**Finding the pressure that gives Au2Bi (cubic Laves) a chosen mean nearest-neighbour distance**

For Au2Bi (cubic Laves), the mean nearest-neighbour distance is to be brought to 3.005 Å within 0.001 Å by choosing the pressure. Runs use PBE in Quantum ESPRESSO 7.5. Calculations are limited to 0, 0.5, 1 and 1.5 GPa.

Starting at 0 GPa, the value comes out at 3.019 Å. So far the result is too high. It is known that pressure usually brings the atoms closer together. The search therefore moves to 1 GPa, which gives 3.010 Å. A straight line through the two latest points meets the target at roughly 1.56 GPa. Next is 1.5 GPa, the nearest available, giving 3.005 Å. That meets the target of 3.005 Å within the tolerance, so no further runs are needed.